### Finding the biaxial strain in the (0001) plane that gives GeSn2Te3 (P-3m1) a target mean nearest-neighbour distance

For GeSn2Te3 (P-3m1), the mean nearest-neighbour distance should come to 3.029 Å, within 0.002 Å. Calculations with MS2 in VASP 6.6.1 determine the biaxial strain in the (0001) plane needed. Calculations are available only at the following settings: -2, -1, 0, +1 and +2 %.

The first run, at 0 %, gives 3.051 Å. So far the result is too high. It is known that stretching a crystal usually moves its atoms apart. The search therefore continues with -1 % and obtains 3.040 Å. The last two runs, joined by a straight line, point to about -2.0 %. The run at -2 %, the nearest setting, gives 3.029 Å. That falls within the tolerance, which ends the search. It took three runs in total.